We calculate the lattice parameter a of La2YTi3O9 (P-3m1) with PET-OMat-S in UPET 0.3.1 at several values of the pressure, and stop when it reaches 5.535 Å within 0.004 Å. We restrict the search to 0, 2, 4, 6 and 8 GPa, since the setup allows runs at these settings only.

We start at 2 GPa and get 5.552 Å.

The result so far is too high. Since pressure usually shortens the lattice parameters, the search moves to 6 GPa, which gives 5.514 Å.

A straight line through the last two runs reaches the target at about 3.8 GPa. The nearest available setting is 4 GPa, and it gives 5.533 Å.

The value is close enough to 5.535 Å, so no further runs follow.